Effect of strain along [001] under uniaxial stress on the volume per atom of NiCu5Sn2 (Pmm2)

Target: a volume per atom of 13.674 Å³ for NiCu5Sn2 (Pmm2), within 0.008 Å³. Setting varied: strain along [001] under uniaxial stress. Method: PBEsol in VASP 6.6.1. The data set covers -1.2, 0, +1.2 and +2.4 % and no other settings.

First run: at 0 %, 13.558 Å³. So far the result is too low. We know that stretching a crystal usually gives it more volume. This points to +2.4 %, which gives 13.670 Å³. The result is within the tolerance, so no further run is needed.